## Screening films with (110) faces that contain oxygen for a target ionisation energy

Sought is the one among 10 films with (110) faces that contain oxygen whose ionisation energy equals 7.969 eV within 0.200 eV. Each candidate is calculated in turn with r2SCAN+D3(BJ) using the unnamed code. Earlier calculations give the following values of mean nearest-neighbour distance for the candidates.

```
candidate     crystal structure    film  mean nearest-neighbour distance (Å)
LaSO(110)                  Cmce  13.4 Å                                2.230
SnO2(110)                rutile  10.2 Å                                2.015
IrO2(110)              I4_1/amd   5.5 Å                                1.864
SiO2(110)                rutile   8.9 Å                                1.725
Sr2SnO4(110)               Cmce  13.0 Å                                2.137
HfO2(110)                P2_1/c   3.6 Å                                1.978
Mg2V2O7(110)               C2/m  10.1 Å                                1.763
ThGeO4(110)            I4_1/amd  12.8 Å                                1.853
Li2VO2F(110)               C2/m   7.9 Å                                1.904
ZnO(110)               P4_2/mnm  17.6 Å                                1.911
```

For films with (110) faces that contain oxygen, earlier results point to a trend: a larger mean nearest-neighbour distance mostly comes with a lower ionisation energy. The choice of candidates follows it.

1. For Li2VO2F(110), the first candidate, the result is 3.195 eV.
2. The next candidate, SiO2(110), has a smaller mean nearest-neighbour distance (1.725 Å), as the last result was too low. It gives 8.071 eV.

This is the crystal that was looked for, and the search ends here.